**Search for the biaxial strain in the (001) plane at which Ni2Pt2Si3Ge (Pm) reaches a target volume per atom**

For Ni2Pt2Si3Ge (Pm), the biaxial strain in the (001) plane is varied until the volume per atom comes within 0.020 Å³ of 13.880 Å³, with each setting calculated in the unnamed plane-wave code at the PBEsol level. Calculations can be performed only at -1.6, -0.8, 0, +0.8 and +1.6 %.

Starting at 0 %, the first result is 13.674 Å³.

The next setting is +0.8 %, since the value so far is too low and stretching a crystal usually gives it more volume. The run with +0.8 % returns 13.780 Å³.

From a linear estimate based on the last two results, the target is expected near +1.55 %. The closest setting that can be used is +1.6 %, where 13.888 Å³ is obtained.

With this result inside the tolerance, the search is complete after three runs.